The question here is at which biaxial strain in the (001) plane the mean nearest-neighbour distance of Ge (diamond) reaches 2.521 Å, within 0.002 Å. Calculations with GFN1-xTB in tblite are used to answer it. The available settings are limited to 0, +1.2, +2.4 and +3.6 %, and no runs are possible between or beyond them.

Starting at 0 %, the calculation gives 2.512 Å.

With the result too low, the choice of the next setting follows from the fact that stretching a crystal usually moves its atoms apart. Running +1.2 % gives 2.522 Å.

This meets the tolerance, and no further runs are needed.